Goal: a band gap of 2.063 eV ± 0.030 eV for Si2GeSnO8 (P2/m), by varying the biaxial strain in the (001) plane. Calculations: PBE, VASP. Only the settings -2.4, -1.2, 0, +1.2 and +2.4 % are available for runs.

Start at 0 %, which gives 2.131 eV. The value exceeds the target. A second run at -1.2 %, to find the direction, gives 2.314 eV. The last step led away from the target. The other side, at +1.2 %, gives 1.971 eV. Result: no setting found. 2.063 eV falls between the values for 0 % and +1.2 %. Closest: 0 % (2.131 eV). Straight-line estimate: about +0.5 %.